Screening crystals of space group R3m for a target effective hole mass

Which of 9 crystals of space group R3m has an effective hole mass of 0.220 mₑ, within 0.040 mₑ, is determined by calculating the effective hole mass of one candidate at a time with mBJ in VASP 6.6.1. Structural relaxation preceded the calculations and was carried out with r2SCAN.

Earlier calculations give the following values of minimum direct gap for the candidates.

| candidate | minimum direct gap (eV) |
|---|---|
| AlBiO3 | 4.0 |
| RbGeI3 | 1.1 |
| Zn2HgS3 | 1.9 |
| ZnCd4Se2S3 | 2.0 |
| Mg4CdS5 | 3.6 |
| InAlSb2 | 1.0 |
| MgZn2CdO4 | 2.0 |
| Al3B2P5 | 2.1 |
| Zn3CdSeS3 | 3.0 |

Within crystals of space group R3m, earlier results associate a larger minimum direct gap mostly with a larger effective hole mass, which guides the choice. Starting with Zn2HgS3, the calculated effective hole mass is 0.674 mₑ. The result is too high. The next candidate therefore has a smaller minimum direct gap: InAlSb2, at 1.0 eV, which gives 0.153 mₑ. The last two results, taken on a straight line, reach the target at a minimum direct gap of approximately 1.1 eV. The candidate closest to this value is RbGeI3 (1.1 eV), for which the result is 0.164 mₑ. With a target of 0.220 mₑ, the search yields no match after three runs. The results and the guiding rule indicate a minimum direct gap between 1.1 eV and 1.9 eV for the wanted crystal, but the untried candidates all lie outside this interval. The result nearest to it was that of RbGeI3, 0.164 mₑ.